Selection among elemental crystals by c-axis phonon-limited resistivity at 300 K

This section searches 11 elemental crystals for a c-axis phonon-limited resistivity at 300 K of 24.0 μΩ cm within 0.8 μΩ cm, calculating one candidate after another with r2SCAN in the unnamed plane-wave code. The table lists the Fermi velocity of each candidate as obtained in earlier calculations.

```
candidate      mean Fermi velocity (×10⁵ m/s)
Au (R-3m)                                13.7
Au (I4/mmm)                              14.3
Ru (R-3m)                                 5.6
Si (I4_1/amd)                            13.3
Ir (hcp)                                  5.5
Rh (P6_3/mmc)                             4.3
Pd (R-3m)                                 2.4
Os (hcp)                                  8.2
Hf (P6/mmm)                               3.4
Cu (R-3m)                                10.6
Pt (I4/mmm)                               6.8
```

Rule from earlier results, limited to elemental crystals: a higher Fermi velocity mostly goes with a lower c-axis phonon-limited resistivity at 300 K. This rule guides the choice. Calculation begins with Si, which gives 10.2 μΩ cm. The value is below the target, which calls for a lower Fermi velocity. Os, at 8.2 ×10⁵ m/s, gives 5.7 μΩ cm. The result for Os does not follow the rule of thumb and moves away from the target. The Fermi velocity alone does not govern the outcome. The search continues. Since the value lies below the target, Pd is chosen for its lower Fermi velocity of 2.4 ×10⁵ m/s. It yields 24.0 μΩ cm. With this result the crystal matches the target of 24.0 μΩ cm within the tolerance, and the search stops.